To find the pressure that brings the volume per atom of Na4MnSN2 (P4/mmm) to 14.705 Å³ within 0.060 Å³, runs with SevenNet-l3i5 in SevenNet are made at several settings. Runs could be performed at 0, 1.5, 3, 4.5 and 6 GPa and at no other settings.

To begin with, a run at 0 GPa gives 15.416 Å³.

Here the value was too high, and pressure lowers the volume per atom. The next setting chosen on that basis was 3 GPa, giving 14.691 Å³.

The result falls within the tolerance, which concluded the search.